### Screening crystals of space group P1 that contain phosphorus for a target longitudinal speed of sound

Which of 10 crystals of space group P1 that contain phosphorus has a longitudinal speed of sound of 5.02 km/s, within 0.10 km/s? Calculations in tblite with GFN1-xTB answer this, one candidate after another. The mean nearest-neighbour distance of every candidate is known from earlier calculations. It is shown below.

\begin{tabular}{lr}
\hline
candidate & mean nearest-neighbour distance (Å) \\
\hline
Al6Ga4In2As3P9 & 2.4104 \\
Al6GaBP8 & 2.3015 \\
B4AsPN2 & 1.6366 \\
AlGa5As4P2 & 2.4293 \\
AlGa3In2AsP5 & 2.4258 \\
Al3Ga2InAs4P2 & 2.4068 \\
Al3Ga3AsP5 & 2.4028 \\
Al3Ga2InAs3P3 & 2.4125 \\
Ga4InAs2P3 & 2.4444 \\
AlGa3In2As3P3 & 2.4257 \\
\hline
\end{tabular}

Earlier results for crystals of space group P1 that contain phosphorus help here. In them, mean nearest-neighbour distance and longitudinal speed of sound mostly move in opposite directions. The choice of candidate follows from this.

1. We start with Al6GaBP8. The calculation gives 7.10 km/s.
2. The value is too high. We therefore choose a crystal with a larger mean nearest-neighbour distance. That crystal is Ga4InAs2P3, with 2.4444 Å. It gives 4.97 km/s.

The result lies within the tolerance. So this is the crystal sought.